Which of the films with (110) faces has the wanted electron affinity

Here the target is an electron affinity of 3.942 eV, within 0.070 eV. There are 13 films with (110) faces to choose from. We work through them one at a time with r2SCAN in the unnamed code. The geometries come from an earlier relaxation with PBEsol. From earlier calculations we have the band gap of all candidates. The table lists them.

| candidate | crystal structure | film | band gap (eV) |
|---|---|---|---|
| ReMoTe2S2(110) | Imm2 | 10.1 Å | 0.2 |
| Ge3Sn(110) | C2/m | 8.0 Å, H-capped | 1.4 |
| Sc2Si2O7(110) | C2/m | 5.1 Å | 4.3 |
| Zn2CuGeO4(110) | – | 8 Å, Ge at the surface | 1.0 |
| TiO2(110) | – | 12 Å, O at the surface | 2.7 |
| Ga2AsP(110) | I-42d | 5.9 Å | 0.5 |
| PbSe(110) | rock salt | 13.1 Å | 1.1 |
| PtSnTe4(110) | Imma | 11.4 Å | 0.2 |
| GeSe2(110) | Pa-3 | 9.6 Å | 0.7 |
| AlGaInAs3(110) | C222_1 | 5.5 Å | 0.2 |
| GaCuSe2(110) | I-42d | 9.8 Å | 1.4 |
| CdTe(110) | zinc blende | 11.5 Å | 1.8 |
| Mg3ZnO4(110) | P4/mmm | 4.2 Å | 2.9 |

For films with (110) faces, earlier results link band gap and electron affinity. Where the band gap is larger, the electron affinity is mostly smaller. That steers the search.

The first candidate is PbSe(110). Its electron affinity comes out at 3.758 eV. A smaller band gap should bring the value up. So we try GeSe2(110), at 0.7 eV. The result is 4.009 eV. That is the crystal we wanted. It took two runs.